Using r2SCAN in the unnamed plane-wave code, I looked for the biaxial strain in the (100) plane that brings the volume per atom of SiO2 (Imma) to 18.683 Å³, to within 0.030 Å³. I should say that runs are possible at -0.8, 0, +0.8 and +1.6 % and at nothing in between.

The first setting tried was +1.6 %, and it gave 18.878 Å³. The value so far is too high. Since stretching a crystal usually gives it more volume, the next setting belongs on the side that corrects this, so I tried +0.8 %, which gives 18.697 Å³. This result is close enough to 18.683 Å³, so no further runs are needed. The search took two runs in total.